**CaO (rock salt): setting the isotopically pure lattice thermal conductivity at 300 K by strain along [111] under uniaxial stress**

For CaO (rock salt), runs with PET-MAD-S 1.6+D3(BJ) in UPET 0.3.1 search for the strain along [111] under uniaxial stress that brings the isotopically pure lattice thermal conductivity at 300 K to 29.6 W/(m K), within 0.4 W/(m K). At settings other than -1.6, -0.8, 0, +0.8 and +1.6 %, no runs can be done.

At +1.6 %, the first run gives 28.4 W/(m K). Too low: that was the outcome of the first run, made at the end of the available range. With the search now confined to one side, 0 % is tried next and gives 32.3 W/(m K). By a linear estimate, the target lies at about +1.11 %. Running at the nearest setting, +0.8 %, yields 30.5 W/(m K). Closest to the target of 29.6 W/(m K) is +0.8 %, at 30.5 W/(m K), but it still lies outside the tolerance, as does the other neighbouring setting. The two settings, +0.8 % and +1.6 %, bracket the target. A straight line between their results meets it at about +1.14 %.

Below, the runs appear in the sequence in which they were carried out.

| strain (%) | lattice thermal conductivity at 300 K, single isotopes (W/(m K)) |
|---|---|
| 1.6 | 28.4 |
| 0 | 32.3 |
| 0.8 | 30.5 |